### The volume per atom of ZrHfTi2O8 (Cmm2) versus the strain along [100] under uniaxial stress, and where it meets the target

Here the goal is a volume per atom of 11.530 Å³ for ZrHfTi2O8 (Cmm2), within 0.008 Å³, and the setting to vary is strain along [100] under uniaxial stress. All runs use PBEsol in the unnamed code. The available runs are at -1, -0.5, 0, +0.5 and +1 %, and computing at any other setting was not possible.

At 0 %, the first calculation comes out at 11.442 Å³. Here the physics helps: stretching a crystal usually gives it more volume. With the current value too low, the search moves to +0.5 %, giving 11.485 Å³. Based on a straight line through the previous two runs, about +1.02 % should do it. Running at +1 %, the nearest option, gives 11.528 Å³. Close enough: the result is within tolerance, and three runs were needed in total.